The task is to determine the share of In replaced by B that brings the band gap of InN (wurtzite) to 4.508 eV ± 0.300 eV, by calculations with PBEsol in SIESTA. The accessible settings are limited to 0, 33.3, 66.7, 83.3 and 100 %.

At 100 %, the starting point, the result is 5.084 eV. A value too high at the extreme setting leaves settings on one side only. Of these, 66.7 % comes next. Its result is 2.734 eV.

The results at 66.7 % and 100 % bracket the target, so the next run is at 83.3 %, between them. It yields 4.453 eV. The target was 4.508 eV. This result is within the tolerance, so no further run is needed.

The runs described above are listed below in the order in which they were made.

| share replaced (%) | band gap (eV) |
|---|---|
| 100 | 5.084 |
| 66.7 | 2.734 |
| 83.3 | 4.453 |